At which strain along [0001] under uniaxial stress does the density of WMoSeS3 (P3m1) reach 7.149 g/cm³, within 0.010 g/cm³? We answer this with PET-OMat-S+D3(BJ) calculations in UPET 0.3.1. Only -3.6, -2.4, -1.2 and 0 % can be chosen as settings for a run.

At -3.6 %, the starting point, the result is 7.180 g/cm³.
So far the result is too high. We know that stretching a crystal usually lowers its density, and this tells us which side to move to. The next setting is -1.2 %, and it gives 7.032 g/cm³.
The runs at -3.6 % and -1.2 % enclose the target. The next one, at -2.4 %, gives 7.106 g/cm³.
Here the search ends without a match. The results for -3.6 % and -2.4 % lie on either side of 7.149 g/cm³, and both are outside the tolerance. The better of the two is -3.6 %, at 7.180 g/cm³. Linear interpolation puts the target at about -3.1 %.